## How the strain along [110] under uniaxial stress can be chosen to give Al2CoNi (P4/mmm) a required maximum atomic spin moment

Here the aim is to adjust the strain along [110] under uniaxial stress until the maximum atomic spin moment of Al2CoNi (P4/mmm) comes within 0.004 μB of 0.399 μB. Each run is a calculation with PBEsol in VASP. The calculations can be carried out only at the following settings: -3, -2, -1 and 0 %.

We begin at 0 % and obtain 0.412 μB. Since the first run sat at the edge of the available settings and its value was too high, the remaining settings all lie on one side. Of these, -2 % is tried next and gives 0.354 μB.

Since the results at -2 % and 0 % enclose the target, the next run is at -1 %, between the two. The result is 0.401 μB. The value agrees with the target of 0.399 μB within the tolerance, which concludes the search after three runs. If we interpolate between the results, we find that exactly 0.399 μB would be obtained at approximately -1.04 %.

The table below lists all the runs described above, in the order in which they were carried out.

```
strain (%),max. spin moment of an atom (μB)
0,0.412
-2,0.354
-1,0.401
```